Ti2Fe4SnC (P4/mmm): lattice parameter a against pressure

At which pressure does the lattice parameter a of Ti2Fe4SnC (P4/mmm) reach 3.99 Å, within 0.01 Å? Calculations with PET-OMat-S in UPET 0.3.1 answer this. The choice of setting is limited to 0, 4, 8 and 12 GPa.

The first run is at 0 GPa. It gives 4.02 Å.

The current value is too high. Physics tells us that pressure usually shortens the lattice parameters. This points to 4 GPa, which gives 3.99 Å. The result is close enough to 3.99 Å. The search ends after two runs.